## Tuning LaTe (rock salt) to a target Fermi velocity by way of the pressure

For LaTe (rock salt), the pressure is varied until the Fermi velocity is 7.35 ×10⁵ m/s within 0.02 ×10⁵ m/s. Each run is a PBEsol calculation in SIESTA. We can run at 0, 1.5, 3 and 4.5 GPa, nothing in between.

At 0 GPa the result is 7.03 ×10⁵ m/s. First run at an end of the range: too low. Remaining settings all lie on one side, and 1.5 GPa is next, with 7.19 ×10⁵ m/s. Drawing a straight line through the last two results puts the target near 3.0 GPa. Next run at 3 GPa, the nearest available, gives 7.34 ×10⁵ m/s. This is within the tolerance, so the search ends.